Search among crystals that contain cadmium for a target band gap

Calculations with r2SCAN in VASP 6.6.1 are made for one candidate at a time to find which of 12 crystals that contain cadmium has a band gap of 0.506 eV to within 0.100 eV. All structures were first relaxed with PBEsol and then used as input.

The table below gives the mean atomic mass of every candidate, known in advance.

| candidate | structure | mean atomic mass (u) |
|---|---|---|
| Mg3CdTe3Se | Pmm2 | 80.89 |
| Li2CdSi2Sn | R3m | 50.20 |
| Cd2SeS | Cm | 83.96 |
| SrLaCd4 | F-43m | 112.69 |
| Al2CdHg3Pd2 | Pm | 122.62 |
| Cd2SeS | Pmc2_1 | 83.96 |
| Zn3CdHgS5 | R3m | 66.94 |
| CdTiO3 | Imma | 41.65 |
| Cd7Se2S5 | I-4m2 | 78.94 |
| Li2CdSiO4 | C2/m | 27.30 |
| CdSnSe2 | P4/mmm | 97.27 |
| MgCdTe2 | I-42d | 97.98 |

Among crystals that contain cadmium, a higher mean atomic mass has mostly gone with a smaller band gap in earlier results, and the search uses this to choose the next candidate.

Starting with Mg3CdTe3Se, the calculated band gap is 2.266 eV. Since the result is above target, SrLaCd4 is chosen for its higher mean atomic mass of 112.69 u. It gives 0.000 eV. A straight line through the last two results puts the target at a mean atomic mass of about 105.59 u. Of the remaining candidates, MgCdTe2 (97.98 u) is nearest. It gives 2.180 eV. Result of three runs: the target of 0.506 eV was not reached. According to the data collected and the rule used to choose candidates, the wanted crystal should have its mean atomic mass between 97.98 u and 112.69 u. No untried candidate lies in that interval. The nearest value was 0.000 eV, for SrLaCd4.